Search for the strain along [110] under uniaxial stress that gives Ta3Si (Pm-3n) a target density

The question is at which strain along [110] under uniaxial stress the density of Ta3Si (Pm-3n) reaches 13.943 g/cm³, within 0.020 g/cm³. Calculations with PET-OMat-S in UPET 0.3.1 answer it. Calculations can be performed at -3, -1.5, 0, +1.5 and +3 % and at no other setting.

The first setting is 0 %. It yields 14.045 g/cm³.

Status: the value is too high. Known relation: stretching a crystal usually lowers its density. Next setting: +3 %. Result: 13.894 g/cm³.

The last two results define a straight line. It meets the target near +2.0 %. The next run is at +1.5 %, the nearest available setting, and gives 13.972 g/cm³.

Between +1.5 % and +3 % there is no further setting. Their results enclose the target of 13.943 g/cm³. Each result is outside the tolerance. The nearest is +1.5 %. It gives 13.972 g/cm³. The target would be reached at about +2.1 % on a straight line.